**Solution sheet: minimum direct gap of crystals that contain tin**

Goal: a minimum direct gap of 1.372 eV, within 0.100 eV. Candidates: 13 crystals that contain tin. Method: PBE in Quantum ESPRESSO, one candidate per run.

The formation energy of every candidate is known from earlier calculations. Here they are.

| candidate | structure | formation energy (eV/atom) |
|---|---|---|
| GeSn3O8 | Cm | −1.40 |
| CdSn5O6 | Cm | −1.19 |
| GeSnSe4 | I-4 | −0.28 |
| SnPbB2O6 | R-3 | −1.94 |
| SnPO3 | P2_1/c | −1.77 |
| Hf2GeSnO8 | Immm | −2.48 |
| SnPb2SeS2 | Cm | −0.51 |
| HfGe2SnO6 | P4/mmm | −1.56 |
| BaZrHfSnO6 | R3m | −2.90 |
| ZrSnPb2O6 | Cm | −1.89 |
| Na2SnPbI6 | P4/m | −0.87 |
| SnPbO3 | C2/m | −1.38 |
| Ge2SnTe2Se | Cm | −0.19 |

Earlier results for crystals that contain tin show that a higher formation energy mostly goes with a smaller minimum direct gap. We use this to choose.

Start with SnPb2SeS2. The result is 0.405 eV. The value is too low. A lower formation energy should help, so we try CdSn5O6 (−1.19 eV/atom). It gives 1.356 eV. This is the crystal we were looking for.